We require a crystal, from 12 crystals that contain arsenic, whose maximum zone-centre phonon frequency without LO shift is 554.2 cm⁻¹ (tolerance 20.0 cm⁻¹). Each candidate is calculated in turn with Quantum ESPRESSO at the PBE level.

For each candidate, the volume per atom from previous calculations is tabulated below.

```
candidate     structure  volume per atom (Å³)
LiMgAs     half-Heusler                19.942
Al2SbAs            P3m1                26.741
LiBeAs           P4/nmm                14.508
GaInAsP            Pmm2                24.968
NbAs             I4_1md                17.767
SrMg2As2          P-3m1                25.473
Al4As3P           P-43m                22.797
B3SbAsP            P3m1                14.645
BaPbAsI            Pmm2                51.323
CaCd2As2          P-3m1                24.840
GaInAs2            P3m1                26.663
BaPbAsBr           Pmm2                48.011
```

In crystals that contain arsenic, earlier calculations show the maximum zone-centre phonon frequency without LO shift tending to be lower when the volume per atom is larger. Candidates are chosen with this in mind. GaInAs2 was calculated first and gives 233.2 cm⁻¹. The value falls short of the target. We therefore moved to LiBeAs, whose volume per atom is smaller at 14.508 Å³, and obtained 555.2 cm⁻¹. That matches the target of 554.2 cm⁻¹, so this is the crystal being looked for.